The question here is at which pressure the lattice parameter a of HgPI2N (Amm2) comes within 0.010 Å of 3.847 Å. I answered it with optB88-vdW calculations in CP2K. Calculations are possible at 0, 1, 2, 3 and 4 GPa only, and at no other setting.

I started at 1 GPa, which gives 3.997 Å.

So far the value is too high. Since pressure usually shortens the lattice parameters, I moved to 2 GPa, which gives 3.936 Å.

A straight line through the two latest runs points to about 3.5 GPa. The nearest available setting is 3 GPa, where I obtained 3.889 Å.

Drawing a straight line through the last two points puts the target at about 3.9 GPa. At 4 GPa, the closest available setting, the result is 3.849 Å.

With this result the search is finished, after four runs in total.

The table below lists all runs described above, in the order in which I made them.

```
pressure (GPa)  a (Å)
1               3.997
2               3.936
3               3.889
4               3.849
```